### Screening the effective hole mass of crystals of space group P-42m

The search covers 11 crystals of space group P-42m, looking for an effective hole mass of 0.19 mₑ with a tolerance of 0.02 mₑ. Each candidate is calculated separately with r2SCAN in VASP. The table below lists the band gap of every candidate, taken from earlier calculations.

| candidate | band gap (eV) |
|---|---|
| Cd4Te2SeS | 0.92 |
| CaZn6CdS8 | 2.46 |
| Ga3InTl4Se8 | 0.90 |
| NaCaYCu2S4 | 1.61 |
| CaCdHg6S8 | 0.54 |
| Ga4SbAs2P | 0.51 |
| Al4SbAs2P | 0.95 |
| Ga4Sb2AsP | 0.37 |
| Si5GeSn2 | 0.43 |
| Cd4TeSe2S | 0.95 |
| Mg3Zn3As4 | 0.39 |

Within crystals of space group P-42m, those with a larger band gap have mostly shown a larger effective hole mass in earlier results, and the selection follows this rule.

CaZn6CdS8 comes first and gives 0.56 mₑ. A value that is too high calls for a smaller band gap, so NaCaYCu2S4, whose band gap is 1.61 eV, is calculated next, giving 1.61 mₑ. With NaCaYCu2S4, the result moved the wrong way, a sign that the band gap does not determine everything. The search proceeds nonetheless. A value that is too high calls for a smaller band gap, so Mg3Zn3As4, whose band gap is 0.39 eV, is calculated next, giving 0.19 mₑ. This is the crystal that matches 0.19 mₑ, found after three runs.